We search 12 films that contain indium for an ionisation energy of 5.354 eV within 0.070 eV, running PBEsol in SIESTA on one candidate after another. For each candidate, the band gap is known from earlier calculations and appears in the following table.

\begin{tabular}{lrrr}
\hline
candidate & crystal structure & film & band gap (eV) \\
\hline
InP(110) & zinc blende & 10.4 Å & 1.0 \\
InAlN2(11-20) & P3m1 & 8.3 Å & 1.1 \\
Sc3In2N5(100) & C2/m & 18.6 Å & 0.4 \\
GaInTl2Se4(110) & P2/m & 17.0 Å & 0.3 \\
GaIn3N4(11-20) & R3m & 6.9 Å & 0.8 \\
In2CS(11-20) & P3m1 & 7.6 Å & 0.6 \\
In4As2PN(11-20) & R3m & 10.2 Å & 0.4 \\
Ga3InSbAs3(010) & Cm & 6.3 Å & 0.2 \\
Ga2InSbAs2(11-20) & P3m1 & 6.4 Å & 0.3 \\
ScInN2(11-20) & R-3m & 9.8 Å & 0.5 \\
Sc2In3N5(110) & – & 8 Å, Sc at the surface & 0.0 \\
AlInO3(11-20) & R3c & 10.3 Å & 1.8 \\
\hline
\end{tabular}

Among films that contain indium, those with a larger band gap mostly have a higher ionisation energy, according to earlier results. We use this to choose the next candidate.

1. The first calculation, for ScInN2(11-20), returns an ionisation energy of 4.066 eV.
2. Too low. The next choice is InAlN2(11-20), with a larger band gap of 1.1 eV, and it returns 5.268 eV.
3. Below target. Next comes AlInO3(11-20), with a larger band gap (1.8 eV), and the result is 6.638 eV.

The search ends without a match. The results so far and the search rule put the wanted crystal at a band gap between 1.1 eV and 1.8 eV, but no untried candidate falls in that range. The closest result belongs to InAlN2(11-20), at 5.268 eV.